At which biaxial strain in the (11-20) plane does Al2GaIn3N6 (P3m1) have a mean nearest-neighbour distance of 2.0044 Å? Tolerance 0.0020 Å. Runs use PET-OMat-S in UPET. Settings are limited to -2.4, -1.2, 0, +1.2 and +2.4 %. Other values cannot be run.

Run 1, at 0 %, gives 1.9948 Å.

+1.2 % is next, because stretching a crystal usually moves its atoms apart and the value so far is too low. It gives 2.0052 Å. Close enough to 2.0044 Å. Search done after two runs.